# On the biaxial strain in the (100) plane required for a given mean nearest-neighbour distance in La2AlFeO6 (C2/m)

Using Quantum ESPRESSO and PBEsol, a series of runs was performed on La2AlFeO6 (C2/m) to locate the biaxial strain in the (100) plane at which its mean nearest-neighbour distance equals 2.0105 Å within 0.0020 Å. Only the following settings can be computed: -2, -1, 0, +1 and +2 %.

The value obtained at +1 %, the starting point, is 2.0161 Å.

So far the value is too high. It is known that stretching a crystal usually moves its atoms apart. The search therefore continues with 0 %, and the result is 2.0102 Å.

As this lies within the tolerance around the target value, 2.0105 Å, the search stops here after two runs.